The aim is to find the strain along [111] under uniaxial stress at which the birefringence of MgSe (rock salt) reaches -0.011, within 0.001. This is determined by calculations with PBEsol in the unnamed plane-wave code. The setting can take only the values -4.5, -3, -1.5 and 0 %, and no others are available for calculation.

A first calculation at 0 % gives a value of 0.000. At the limit of the range the value obtained was higher than required. The search therefore moves inward to −1.5 %, for which the calculation gives -0.004. A linear estimate from the last two runs places the target near −4.1 %. The closest available setting is −4.5 %, which gives -0.011. This result lies within the tolerance, and the search ended.